At which pressure does the lattice parameter c of Ga2B2AsN3 (Pmm2) come to 5.347 Å, within 0.002 Å? I settle this with LDA calculations in CP2K. The protocol allows runs at 0, 2, 4, 6 and 8 GPa and at no other settings.

At 0 GPa, the first calculation yields 5.357 Å. The last run left the value too high. Given that pressure usually shortens the lattice parameters, the next setting should be 4 GPa. With it I get 5.336 Å. Drawing a straight line through the last two runs puts the target at roughly 1.9 GPa. I take 2 GPa, the nearest available, and get 5.347 Å. This is close enough to 5.347 Å, so no further run is needed.